### Search over share of Zn replaced by Cd for the wanted longitudinal speed of sound of ZnCo2Si (P4/mmm)

This part of the work searches over share of Zn replaced by Cd for ZnCo2Si (P4/mmm) until its longitudinal speed of sound matches 5.833 km/s to within 0.010 km/s, using SevenNet-0 calculations in SevenNet 0.13.0. Only 0, 33.3, 66.7 and 100 % are open to us as settings for the runs.

Starting from 100 %, we get 5.635 km/s. A value that is too low from the very end of the range narrows things down to one side. Our next run therefore used 33.3 %, and it returned 5.830 km/s. We are now within the tolerance of the target, so no further runs are needed. In total the search took two runs.